### Finding a wanted volume per atom within crystals of space group P2/m that contain oxygen

This search looked for a volume per atom of 11.196 Å³, within 0.200 Å³, among 13 crystals of space group P2/m that contain oxygen. The volume per atom was computed candidate by candidate with PBEsol in VASP.

The table below gives the known mean atomic mass of every candidate.

```json
[
  {"candidate": "Nb3WO8", "mean atomic mass (u)": 49},
  {"candidate": "Cu7AuO4", "mean atomic mass (u)": 59},
  {"candidate": "Li7AgO4", "mean atomic mass (u)": 18},
  {"candidate": "Li2TiCoO4", "mean atomic mass (u)": 23},
  {"candidate": "CoCuPd2O4", "mean atomic mass (u)": 50},
  {"candidate": "SrFeAgO3", "mean atomic mass (u)": 50},
  {"candidate": "Ta3WO8", "mean atomic mass (u)": 71},
  {"candidate": "Mg4TiSnO8", "mean atomic mass (u)": 28},
  {"candidate": "ZrWGe4O8", "mean atomic mass (u)": 50},
  {"candidate": "NbV3O8", "mean atomic mass (u)": 31},
  {"candidate": "ZrHf2TiO8", "mean atomic mass (u)": 52},
  {"candidate": "V3WO8", "mean atomic mass (u)": 39},
  {"candidate": "Li2GaInO4", "mean atomic mass (u)": 33}
]
```

Earlier data on crystals of space group P2/m that contain oxygen linked a higher mean atomic mass with a larger volume per atom in most cases. This relation, limited to crystals of space group P2/m that contain oxygen, directed the search.

The first calculation, for SrFeAgO3, returned 14.471 Å³. Above target, so the search moved to a lower mean atomic mass: Li2TiCoO4 (23 u) gave 8.546 Å³. A straight line through the two latest results set the target near a mean atomic mass of 35 u, so Li2GaInO4, at 33 u, was calculated next. It gave 9.897 Å³. From the last two points, a straight line gave about 43 u for the mean atomic mass at the target. V3WO8, with 39 u, was nearest among those left and gave 10.097 Å³. Below target, so the search moved to a higher mean atomic mass: Nb3WO8 (49 u) gave 11.483 Å³. The search, aimed at 11.196 Å³, stopped with no candidate left to try in the indicated range. The data collected and the rule guiding the search put the mean atomic mass of the wanted crystal between 39 u and 49 u. The closest value obtained was 11.483 Å³, for Nb3WO8.